This search goes through 8 crystals that contain hafnium looking for a band gap of 3.968 eV within 0.100 eV. The band gap of each candidate comes from a separate evGW0@r2SCAN calculation in VASP 6.6.1. The structures used here were relaxed beforehand with HSE06.

To guide the choice, here is the known mean atomic mass of each candidate.

```
candidate           mean atomic mass (u)
HfSi5N8 (I-4)                       30.8
Zr2HfTiO8 (Cmm2)                    44.7
ZrHf2TiO8 (C2/m)                    52.0
SrSc2HfO6 (P4/mmm)                  45.2
Zr2HfTiO8 (C222)                    44.7
HfZn2SnO6 (R3)                      52.4
Ca2HfO4 (I4/mmm)                    46.1
ZrHf2SiC4 (P3m1)                    65.5
```

The search draws on a trend seen in earlier results for crystals that contain hafnium: a higher mean atomic mass mostly comes with a smaller band gap.

The first candidate is ZrHf2TiO8, and its band gap comes out at 4.809 eV. That is too high, so we move to a crystal with a higher mean atomic mass: HfZn2SnO6, at 52.4 u. It gives 4.654 eV. The result is above the target. Next is ZrHf2SiC4, whose mean atomic mass is higher at 65.5 u, and it comes out at 1.559 eV. Summary of the search: the results so far, together with the rule that steered it, place the wanted mean atomic mass between 52.4 u and 65.5 u. None of the candidates left untried falls within those bounds, so the search ends with no match. The closest value came from HfZn2SnO6, at 4.654 eV.